Our aim is a band gap of 0.905 eV for Bi2S3 (R-3m), within 0.010 eV, by choosing the biaxial strain in the (0001) plane. We find the right setting through r2SCAN+D3(BJ) calculations done with VASP. We are restricted here to a fixed set of settings, namely -1.5, -0.75, 0, +0.75 and +1.5 %.

We start with 0 % and obtain 1.010 eV. The value is above the target. With only one run we cannot yet tell the direction, so we try -1.5 % next, which gives 1.108 eV.

Fitting a straight line to the last two points, we expect the target at roughly +1.61 %. The closest available choice, +1.5 %, yields 0.910 eV. That lies close enough to the target of 0.905 eV, and the search is complete after three runs.